**Reaching a target minimum direct gap in BiCl3 (ReO3 type) by varying the biaxial strain in the (001) plane**

We want the biaxial strain in the (001) plane at which BiCl3 (ReO3 type) has a minimum direct gap of 2.091 eV. A deviation of up to 0.030 eV is acceptable. The calculations use GLLB-SC in GPAW 26.7.0. These calculations use structures that were relaxed with PBEsol. Only the settings -2, -1, 0, +1 and +2 % are open to us.

We begin at +2 %. The result is 2.432 eV. The search starts at the edge of the range of settings. That first value is already too high. So every remaining candidate lies on one side. Next comes +1 %. The result is 2.367 eV.

The last step helped but fell short. Going on to -1 % gives 2.097 eV. That result is close enough to the target of 2.091 eV. The search stops here.

The table lists every run described above, in the order in which it was made.

```
strain (%)  minimum direct gap (eV)
2                             2.432
1                             2.367
-1                            2.097
```